# SiO2 (C2): share of Si replaced by Sb required for a given gap between filled and empty levels

For SiO2 (C2), the gap between filled and empty levels is to be brought to 0.771 eV, within 0.050 eV, by choice of share of Si replaced by Sb. Each run is a calculation with PBEsol in VASP. Only the following settings are available for calculation: 0, 5, 12.5 and 25 %.

At 0 %, the first run yields 5.759 eV.

The first run used a setting at one end of the range, and its value was too high. Only settings on one side remain, so the next run uses 5 %. It gives 0.758 eV.

This meets the target 0.771 eV within the tolerance. The search ends, having taken two runs.